# Using the share of P replaced by Sb to reach a given formation energy for Nb2Cd3P4 (P-43m)

We look for the share of P replaced by Sb that brings the formation energy of Nb2Cd3P4 (P-43m) to -0.0790 eV/atom, with a tolerance of 0.0200 eV/atom, using PET-OMAD-S calculations in UPET 0.3.1. Calculations can only be run at the following settings: 0, 25, 50, 75 and 100 %.

At 100 %, the first calculation gives 0.2399 eV/atom. At the extreme setting the value is too high. With no setting further out to try, the search has to continue on the opposite side, and 50 % is the next candidate. Its result is 0.0511 eV/atom.

From a straight line through the two most recent points, the target lies near 16 %. At 25 %, the nearest available setting, the result is -0.0160 eV/atom. A straight line through the last two runs reaches the target at about 2 %. The nearest available setting is 0 %, which gives -0.0739 eV/atom. The target of -0.0790 eV/atom is reached at 0 %, which gives -0.0739 eV/atom. This took four runs.